# Determining the biaxial strain in the (100) plane that yields a target density in ZnGeSeC (I2_12_12_1)

At which biaxial strain in the (100) plane does the density of ZnGeSeC (I2_12_12_1) come to 5.650 g/cm³, within a tolerance of 0.010 g/cm³? Calculations with PBEsol, carried out in VASP, are used to answer this. Runs were possible at 0, +1.5, +3 and +4.5 % only, and the discussion below is confined to these settings.

As a starting point, the calculation at 0 % gives 5.717 g/cm³.

At +1.5 %, the calculation gives 5.646 g/cm³. This setting was selected because the preceding value was too high and because stretching a crystal usually lowers its density.

As this value is within the tolerance of the target, the search is concluded, having required two runs in total.